Finding the pressure that gives Si5Sn7 (P3m1) a chosen volume per atom

Let me now determine at which pressure the volume per atom of Si5Sn7 (P3m1) equals 27.173 Å³ to within 0.040 Å³. I calculate it with PET-OMAD-S, running UPET 0.3.1. Runs are possible at 0, 0.5, 1 and 1.5 GPa, and at no other settings.

Starting at 0 GPa, I find 27.924 Å³. So far the result is too high, and I know that pressure lowers the volume per atom. That points me to 0.5 GPa. It gives 27.659 Å³. The linear estimate from the last two runs is about 1.42 GPa. The nearest setting I can use is 1.5 GPa, and there I obtain 27.168 Å³. That is within the tolerance, so I stop here.